**Search for a given Young's modulus among crystals that contain titanium**

The search looked for a Young's modulus of 236.58 GPa, within 10.00 GPa, among 12 crystals that contain titanium. Each candidate was calculated in turn in UPET 0.3.1 at the PET-OMat-S level. The formation energy of each candidate, known from earlier calculations, was as follows.

```
candidate              formation energy (eV/atom)
ZrHf2Ti2N5 (Imm2)                          −1.776
Zr2Ti2VN5 (R3m)                            −1.591
Ti2HgSn (Pmmm)                             −0.152
Ti3WSi4 (Pm)                               −0.585
TiMoN2 (P-3m1)                             −1.009
TiNiBi2S6 (R3)                             −0.517
TiTa5C6 (P-3m1)                            −0.699
TiCoBi (half-Heusler)                      −0.287
TiWN (Pmn2_1)                              −0.860
Ti6SiSnB (P-6)                             −0.517
HfTiC (R3m)                                −0.660
Ti3TaSi4 (Pmmm)                            −0.457
```

Among crystals that contain titanium, a higher formation energy had mostly gone with a lower Young's modulus in earlier results. The choice was guided by this.

1. The calculation for Ti6SiSnB, the starting candidate, gave 196.29 GPa.
2. The value lay below the target, so TiTa5C6, with a lower formation energy (−0.699 eV/atom), followed. It gave 451.41 GPa.
3. To bring the value down, Ti3WSi4 was calculated next, its formation energy being −0.585 eV/atom and thus higher. The result was 242.33 GPa.

This was the crystal sought, and the search ended after three runs.